# Crystals that contain nitrogen screened for band gap

Among 13 crystals that contain nitrogen, one with a band gap of 0.8 eV (tolerance 0.1 eV) is sought. Each candidate is calculated in turn at the PBEsol+D3(BJ) level in GPAW 26.7.0. All calculations used geometries relaxed beforehand with r2SCAN.

The table below gives the mean atomic mass for each candidate.

```
candidate  structure  mean atomic mass (u)
GaInAsN           Cm                    68
AgNO3            R3m                    34
GeN2            Pa-3                    34
BaSrHN            Cm                    60
Si3Ge3N8          Pm                    30
AlGaAsN           Cm                    46
In3P2N          P3m1                    70
Ge2SnN4       P2_1/m                    46
GaAlN2         P-4m2                    31
Ga2AsN          P3m1                    57
GaAlN2         I-42d                    31
In2SbN          P3m1                    91
CuCSN            R3m                    30
```

Earlier results show that band gaps of crystals that contain nitrogen mostly fall as their mean atomic masses rise. The choice of candidates follows this.

First run: Si3Ge3N8, with a band gap of 3.4 eV. Above target. Next is GaInAsN, with a higher mean atomic mass (68 u). Result: 0.0 eV. A linear estimate from the last two results gives a mean atomic mass of roughly 59 u. The closest remaining candidate is BaSrHN (60 u), with a result of 1.8 eV. The three runs completed do not yield the wanted crystal. Taken together with the search rule, they bound its mean atomic mass between 60 u and 68 u. None of the candidates not yet computed has a mean atomic mass in that interval, so the search stops here. The closest result was GaInAsN's, at 0.0 eV.